The aim here is to find the pressure at which La4Y2O9 (C2/m) has a lattice parameter c of 8.933 Å, within 0.020 Å. The lattice parameter c was calculated with PBE in CP2K 2026.2. The setting can take only the values 0, 5, 10 and 15 GPa, and no other values were available for the calculations.

At 0 GPa, the first calculation yields 9.065 Å.

At this point the value is too high. It is known that pressure usually shortens the lattice parameters. Following this, we chose 5 GPa, which gives 8.928 Å. This value is close enough to the target of 8.933 Å, and no further runs are needed.